This section describes a search among 8 crystals of space group I-4 that contain selenium for a minimum direct gap of 3.668 eV, with a tolerance of 0.040 eV. Calculations are performed with GLLB-SC in GPAW 26.7.0, one candidate at a time. These calculations were performed on structures that had already been relaxed at the PBE level. The candidates are listed below together with their mean atomic mass, which is known beforehand.

```
candidate   mean atomic mass (u)
Li2ZnSnSe4                 64.23
MgZnCd2Se4                 78.80
LiIn2CuSe4                 77.00
Ga2HgSe4                   93.70
ZnIn2Se4                   87.27
ZnGa2Se4                   74.39
ZnAl2Se4                   62.18
Ga2CdSe4                   81.11
```

Candidates are selected using a trend found in earlier results for crystals of space group I-4 that contain selenium: those with a higher mean atomic mass mostly have a smaller minimum direct gap.

For MgZnCd2Se4, the first candidate, the calculated minimum direct gap is 2.281 eV. A lower mean atomic mass is sought in the next candidate because the last result lies below the target. This leads to ZnAl2Se4, with 62.18 u, which gives 3.672 eV. This is within the tolerance around the target of 3.668 eV, so this crystal is the one sought. The search is ended after two runs.